We searched 9 films with (11-20) faces that contain arsenic for an ionisation energy of 4.99 eV (tolerance 0.02 eV), calculating one candidate after another with PBE in GPAW 26.7.0. All structures were relaxed with PBEsol before these calculations. For each candidate, the band gap from earlier calculations is as follows:

| candidate | crystal structure | film | band gap (eV) |
|---|---|---|---|
| Ga2AsN(11-20) | P3m1 | 3.6 Å | 2.1 |
| CdGeAsP(11-20) | R3m | 10.2 Å | 0.1 |
| B2SbAs(11-20) | R3m | 8.9 Å | 0.3 |
| In3SbAs2(11-20) | P3m1 | 6.6 Å | 0.4 |
| AlIn2As3(11-20) | P3m1 | 8.4 Å | 1.2 |
| In2SbAs(11-20) | R3m | 8.9 Å | 0.8 |
| KMgAs(11-20) | P6_3mc | 6.7 Å | 0.7 |
| Al2BiAs(11-20) | P3m1 | 4.2 Å | 1.6 |
| GaInAsP(11-20) | R3m | 4.1 Å | 1.7 |

Earlier results for films with (11-20) faces that contain arsenic suggest that the ionisation energy is mostly higher where the band gap is larger, and the search uses this as a guide.

Starting with GaInAsP(11-20), we obtain 5.35 eV.

Too high. A smaller band gap should help, so AlIn2As3(11-20) (1.2 eV) comes next, giving 4.96 eV.

Below the target, hence a larger band gap: Al2BiAs(11-20), with 1.6 eV, gives 4.98 eV.

So this is the one, and the search is complete after three runs.